This memo reports a search for the biaxial strain in the (100) plane at which AlH3O3 (P2_1/c) has a volume per atom of 6.805 Å³, to within 0.020 Å³. All runs use PBE+D3(BJ) in VASP. Only the following settings can be checked: -3, -2, -1 and 0 %.

First, at 0 %: 7.195 Å³.

Current result: too high. It is known that stretching a crystal usually gives it more volume. That points to -1 %, which gives 7.058 Å³.

The next setting comes from a straight line through the last two runs, which hits the target at roughly -2.8 %. Nearest available is -3 %, with 6.795 Å³.

That is within tolerance of the target, so the search stops here.